Using SIESTA with PBEsol+D3(BJ), we vary the strain along [0001] under uniaxial stress for GaS (R3m) until its density comes to 4.01 g/cm³, within 0.01 g/cm³. Only the settings 0, +1.2, +2.4 and +3.6 % can be computed, and the search is restricted to them.

Starting from 0 %, the calculation returns 4.13 g/cm³. The value so far is too high. Since stretching a crystal usually lowers its density, the next run moves to +1.2 %. It gives 4.09 g/cm³.

The straight line through the last two results meets the target at roughly +3.6 %. Running at the nearest setting, +3.6 %, gives 4.01 g/cm³. The result is close enough to 4.01 g/cm³, and no further runs are needed.